There are 10 crystals of space group P-6m2 to choose from. We look for one with a volume per atom of 11.38 Å³, within 0.40 Å³, calculating one candidate at a time with PBE in VASP. For each candidate, the mean atomic mass is known in advance, as listed below.

```
candidate	mean atomic mass (u)
Na2SrSnO4	39.54
Al2NiAg	55.13
CdNi2Pb	109.25
ZnIn2SnO6	50.97
GaInCo2Cu2	71.58
MgFe6P4	43.93
Sr2Cd5Ag5	106.39
Ti6CoCu	51.21
In2CuSnO6	50.79
CaY6Au	96.31
```

Earlier work on crystals of space group P-6m2 shows a common tendency. Those with the higher mean atomic mass mostly also have the larger volume per atom. The next candidate is chosen with this in mind. The first candidate is In2CuSnO6. Its volume per atom comes out as 13.03 Å³. This is too high, so a crystal with a lower mean atomic mass comes next. It is MgFe6P4, with a mean atomic mass of 43.93 u, and it gives 11.41 Å³. The result falls within the tolerance around the target. This crystal is therefore the one looked for, found after two runs.